The task is to find a crystal with a Sommerfeld coefficient of 9.438 mJ/(K²·mol of atoms), within 0.500 mJ/(K²·mol of atoms), among 11 crystals of space group P4/mmm. Each candidate is calculated separately with PBEsol+DMFT in w2dynamics 1.1.5 on the bands of Quantum ESPRESSO 7.5. A separate relaxation with PBEsol supplied the crystal structures. DMFT describes the paramagnet at 600 K. Earlier calculations give the quasiparticle mass enhancement of every candidate. These values are collected in the following table.

\begin{tabular}{lr}
\hline
candidate & mass enhancement \\
\hline
CoPt & 2.724 \\
Sc2CoSn & 1.489 \\
Co2AuSn & 2.020 \\
V3W & 1.284 \\
NiPt2Sn & 1.481 \\
Al2PtRu & 1.062 \\
SrCuO2 & 1.615 \\
Fe2Co5Ni2Si & 2.155 \\
Al5Co4Pt & 1.329 \\
Sc2AlCo & 1.570 \\
GaCo4Ni3 & 2.297 \\
\hline
\end{tabular}

In earlier results for crystals of space group P4/mmm, the quasiparticle mass enhancement and the Sommerfeld coefficient mostly rise together, so a larger quasiparticle mass enhancement points to a larger Sommerfeld coefficient. This rule informs the choice.

For GaCo4Ni3, the first candidate, the calculation yields 13.496 mJ/(K²·mol of atoms). The result exceeds the target. We therefore turn to Co2AuSn, whose quasiparticle mass enhancement of 2.020 is smaller. Its value is 8.922 mJ/(K²·mol of atoms). Through the two latest results we draw a straight line, which meets the target near a quasiparticle mass enhancement of 2.051. We take Fe2Co5Ni2Si, with 2.155, and obtain 9.548 mJ/(K²·mol of atoms). This value is close enough to the target of 9.438 mJ/(K²·mol of atoms). The search among the crystals ends here.